At which pressure does the lattice parameter b of MoSnO5 (Amm2) come to 3.769 Å, within 0.005 Å? We answer this with calculations using r2SCAN+D3(BJ) in the unnamed code. The settings available for the runs were 0, 5, 10 and 15 GPa, and no others.

At 10 GPa, the first calculation gives 3.734 Å. The value so far is too low. Since pressure usually shortens the lattice parameters, the next setting should lie on the side that corrects this, so we try 0 GPa, which gives 3.785 Å.

Going by a straight line through the last two runs, the target lies at about 3.1 GPa. So the next run is at 5 GPa, the nearest possible setting, which gives 3.759 Å. The search ends without a match. The target of 3.769 Å falls between the results for the neighbouring settings 0 GPa and 5 GPa, but both miss it by more than the tolerance. Of the two, 5 GPa comes closest with 3.759 Å, and a straight line between them meets the target at about 3.1 GPa.